We searched among 16 crystals of four elements for one with an elastic constant C33 of 225.0 GPa, within 10.0 GPa, calculating the elastic constant C33 with SevenNet-0 in SevenNet 0.13.0 for one candidate at a time.

Values of the mean nearest-neighbour distance for all candidates are available from earlier calculations and are listed below.

| candidate | mean nearest-neighbour distance (Å) |
|---|---|
| Sr2ZrSnO6 (P4mm) | 2.211 |
| ScAl2InO6 (R3) | 1.937 |
| AlAgSeO (R3m) | 2.357 |
| LaLuY2O6 (P3m1) | 2.308 |
| AlGaIn2S6 (P-6m2) | 2.460 |
| ScZn2Al3O8 (R-3m) | 1.955 |
| HfZn2GeO6 (R3) | 1.958 |
| NiIrSiGe (P4mm) | 2.457 |
| GaAuTeSe (R3m) | 2.543 |
| La2YAlO6 (R-3) | 2.072 |
| ZrMoCN (R3m) | 2.203 |
| TiTaSiC (R3m) | 2.276 |
| Ti2Ta2Co5Ni (P4/mmm) | 2.518 |
| La2AlBiO6 (P4/mmm) | 2.129 |
| CaNi4Si2Pb (P-6m2) | 2.479 |
| CrInCN (P4/mmm) | 2.253 |

Among crystals of four elements, earlier results indicate that a larger mean nearest-neighbour distance is mostly accompanied by a lower elastic constant C33. This relation was used to select the next candidate. The search started with AlAgSeO, whose elastic constant C33 comes out as 47.0 GPa. The value falls short of the target, and we therefore selected HfZn2GeO6, whose mean nearest-neighbour distance of 1.958 Å is smaller. Its calculation gives 266.0 GPa. Going by a linear estimate through the last two results, the target lies at a mean nearest-neighbour distance near 2.033 Å. Among the remaining crystals, La2YAlO6 is closest with 2.072 Å, and it gives 218.9 GPa. The crystal thus meets the target of 225.0 GPa within the tolerance and is the one the search was aimed at.